For Al2Ga2SnO8 (C2/m), the biaxial strain in the (100) plane is varied until the minimum direct gap reaches 3.475 eV within 0.020 eV, with each run calculated by r2SCAN in the unnamed code. At settings other than -1, 0, +1 and +2 %, no runs could be done.

The first run, at 0 %, gives 3.754 eV.

This is too high, and one run does not show which way to go, so a second run is made at +2 %. It gives 3.462 eV.

The difference from the target is within the tolerance, and the search was complete after two runs.

If the runs are interpolated, the setting for exactly 3.475 eV is about +1.91 %.